A crystal with a chosen maximum zone-centre phonon frequency without LO shift among crystals that contain aluminium

Task: among 11 crystals that contain aluminium, find one with a maximum zone-centre phonon frequency without LO shift of 582.0 cm⁻¹, within 10.0 cm⁻¹. Method: r2SCAN+D4. Program: the unnamed code. One candidate per run. The mean nearest-neighbour distance of every candidate is known from earlier calculations:

```
candidate          mean nearest-neighbour distance (Å)
AlAgS2 (P6_3/mmc)                                2.364
MgAlGaSe4 (I-4)                                  2.422
AlN (wurtzite)                                   1.883
AlAgSiS4 (I-4)                                   2.207
GaAlSb2 (Pmn2_1)                                 2.649
Al4GaAsP4 (R3m)                                  2.369
LiAlSe2 (I-42d)                                  2.427
Al4Te2SeS (P3m1)                                 2.518
AlGa3As2P2 (Cm)                                  2.378
AlN (P6_3/mmc)                                   1.897
Al4AsP3 (Amm2)                                   2.375
```

For crystals that contain aluminium, earlier results link mean nearest-neighbour distance and maximum zone-centre phonon frequency without LO shift. A larger mean nearest-neighbour distance mostly comes with a lower maximum zone-centre phonon frequency without LO shift. The choice below follows this.

Al4AsP3 is calculated first. The maximum zone-centre phonon frequency without LO shift is 435.5 cm⁻¹. This is too low. The next choice is AlAgSiS4, whose mean nearest-neighbour distance is smaller, at 2.207 Å. It gives 528.5 cm⁻¹. The last result is too low, so the search moves to a smaller mean nearest-neighbour distance. AlN (P6_3/mmc) (1.897 Å) gives 711.0 cm⁻¹. Search ended. Based on the results so far and the search rule, the wanted crystal should have a mean nearest-neighbour distance between 1.897 Å and 2.207 Å. No untried candidate lies in this range. The closest result was that of AlAgSiS4, with 528.5 cm⁻¹.